The question is which of 11 crystals of space group Cm that contain nitrogen has a band gap of 2.6 eV, within 0.1 eV. Candidates were calculated one after another with mBJ using VASP. Before the present calculations, all structures had been relaxed using r2SCAN. The following table gives the known mean atomic mass of every candidate.

| candidate | mean atomic mass (u) |
|---|---|
| Sc2AlB5N8 | 17.7 |
| Ga3InN4 | 47.5 |
| YScAl4N6 | 27.2 |
| YScB4N6 | 21.8 |
| AlGaIn4N6 | 53.3 |
| YScInN3 | 48.5 |
| YScIn4N6 | 56.4 |
| YScGa4N6 | 41.4 |
| AlGa2In3N6 | 49.6 |
| AlGa6InN8 | 42.0 |
| Ta3NbN4O4 | 63.0 |

In the search, use was made of the tendency, seen in earlier results for crystals of space group Cm that contain nitrogen, of a higher mean atomic mass to go mostly with a smaller band gap. The calculation for AlGa2In3N6, taken first, gave 2.0 eV. A crystal with a lower mean atomic mass was needed after this low value, and YScGa4N6, at 41.4 u, was calculated, giving 3.9 eV. The two most recent results, joined by a straight line, point to a mean atomic mass of roughly 47.0 u. Ga3InN4, with 47.5 u, is the nearest remaining candidate, and its calculation gave 2.0 eV. As the value fell short of the target, AlGa6InN8, whose mean atomic mass is lower at 42.0 u, was calculated next and gave 2.6 eV. This crystal was therefore identified as the one sought, after four runs.